Calculations with WC in SIESTA 5.4.2 are used to search 12 films that contain aluminium for an electron affinity of 4.56 eV, within 0.08 eV. One candidate is calculated at a time. Prior to these calculations, all structures were relaxed with PBEsol. The table below lists the band gap of each candidate, as known from earlier calculations.

```
candidate,crystal structure,film,band gap (eV)
AlGa4AsP4(11-20),R3m,3.9 Å,1.837
Al3Ga2InAs6(010),Cm,6.1 Å,0.276
Al2O3(100),C2/m,22.9 Å,4.214
AlAs(110),zinc blende,10.0 Å,0.716
ScAlN2(11-20),P3m1,8.3 Å,2.296
AlIn2As3(010),Imm2,12.6 Å,1.041
Al2SbP(11-20),P3m1,8.2 Å,1.230
Al5As3P2(100),I-4m2,4.0 Å,1.962
Al4C3(11-20),R-3m,8.3 Å,0.932
AlGaSbAs(11-20),P3m1,6.3 Å,0.483
Al5GaN6(10-10),P31m,4.7 Å,1.987
AlHO2(010),Pnma,4.3 Å,3.860
```

The selection relies on a trend seen in earlier results for films that contain aluminium: those with a larger band gap mostly have a smaller electron affinity.

The search begins with Al5GaN6(10-10). Its electron affinity is calculated as 3.45 eV. To raise the result, the next crystal has a smaller band gap: Al3Ga2InAs6(010), at 0.276 eV. Its calculation gives 4.91 eV. A linear estimate from the last two results places the target near a band gap of 0.686 eV. The closest remaining candidate is AlAs(110), at 0.716 eV. Its result is 4.56 eV. The search is therefore complete, with this crystal as the result after three runs.